The aim is to find the pressure at which the volume per atom of AlGaIn2S6 (P-6m2) reaches 20.515 Å³, to within 0.020 Å³. The volume per atom is calculated with PBEsol in GPAW 26.7.0. Calculations are available only at the following settings: 0, 0.5, 1 and 2 GPa.

The search begins at 0 GPa, which gives 20.743 Å³. Because pressure lowers the volume per atom, a value that is too high points the search towards 1 GPa, where the result is 20.506 Å³. The result agrees with the target of 20.515 Å³ within the tolerance, so the search stops here.